The aim is to find the strain along [100] under uniaxial stress giving Bi4AsIO4 (C2/m) a volume per atom of 19.551 Å³, accurate to 0.020 Å³. Each run is a PBEsol calculation in VASP. The runs are restricted to 0, +0.75, +1.5 and +2.25 %. No other settings can be used.

We start at 0 %, which gives 19.517 Å³. As stretching a crystal usually gives it more volume, and the result so far is too low, +0.75 % is tried next. It yields 19.599 Å³. Between the neighbouring settings 0 % and +0.75 % the result crosses 19.551 Å³, but neither run is within the tolerance, so no available setting will do. The closest result is 19.517 Å³, from 0 %. A linear estimate places the target at about +0.31 %.